At which biaxial strain in the (001) plane does Li2PtH6 (Fm-3m) reach a minimum direct gap of 4.799 eV, within 0.006 eV? I worked this out with r2SCAN calculations in the unnamed plane-wave code. Only 0, +1.2, +2.4 and +3.6 % are available as settings for these runs.

First I tried 0 % and got 4.920 eV. After the first result came back too high at an end of the range, the search could only go one way. +1.2 % was next in line and returned 4.879 eV.

The last two runs, joined by a straight line, point to roughly +3.5 %. I used +3.6 %, the closest available, and it gave 4.800 eV. Since that falls inside the tolerance, no further runs were needed. In total it took three runs.